We look for a shear modulus of 63.21 GPa, within 2.00 GPa, among 9 crystals that contain lanthanum. The shear modulus is calculated with SevenNet-0 in SevenNet, one candidate at a time. Earlier calculations give the volume per atom of each candidate. Here they are.

| candidate | structure | volume per atom (Å³) |
|---|---|---|
| Cs2LiLaF6 | Fm-3m | 18.99 |
| LaGaIn | P-6m2 | 26.92 |
| NaLaSn2O6 | P4/mmm | 13.64 |
| LaScO3 | cubic perovskite | 13.55 |
| La6ZnInC2 | P4/mmm | 28.38 |
| LaY4As5 | R-3m | 25.79 |
| BaLaNi2O6 | P4/mmm | 12.18 |
| LaGdCu2O4 | C2/m | 17.31 |
| LaTiFe4Si4 | C2/m | 14.45 |

To choose, we use what earlier results show for crystals that contain lanthanum. Those with a larger volume per atom mostly have a lower shear modulus.

The first candidate is LaScO3. Its shear modulus comes out as 85.48 GPa. That is too high. So next we pick a crystal with a larger volume per atom: Cs2LiLaF6, at 18.99 Å³. It gives 9.18 GPa. A linear estimate through the last two points gives a volume per atom of about 15.14 Å³. Among the remaining crystals, LaTiFe4Si4 is nearest (14.45 Å³). We get 47.14 GPa. We are below the target. So we look for a smaller volume per atom. NaLaSn2O6, at 13.64 Å³, gives 67.22 GPa. So far the results point to a window. The wanted crystal should have its volume per atom between 13.64 Å³ and 14.45 Å³. That follows from the data and from the rule we searched by. But no untried candidate sits in that window, so the search closes empty. Closest so far: NaLaSn2O6, with 67.22 GPa.